Search among crystals of three elements for a given volume per atom

Among 12 crystals of three elements, one with a volume per atom of 14.0 Å³, within 0.7 Å³, is sought. The volume per atom is obtained with LDA in CP2K 2026.2, one candidate per run. The candidates and their known mean atomic mass are as follows.

```
candidate	structure	mean atomic mass (u)
Si7GeSn4	Cm	62
TiNiSi4	R-3m	36
Cd4Te3Se	Cm	114
BiSb3Te6	Cm	134
SnPb3Te4	P4/mmm	156
Ga3In2As5	I-4m2	81
CdCu3S4	P4mm	54
FeNiSb	half-Heusler	79
InB7N8	Cmm2	19
Mg5HgS6	P3m1	43
GaBS2	P-6m2	36
Ti2SiGe	Pmmm	49
```

For crystals of three elements, earlier results link a higher mean atomic mass with a larger volume per atom in most cases. Candidates are picked on that basis.

BiSb3Te6 is calculated first and gives 31.4 Å³.

Above target. Next is TiNiSi4, chosen for its lower mean atomic mass (36 u), with the result 14.1 Å³.

This is within the tolerance. The search ends after two runs with this crystal.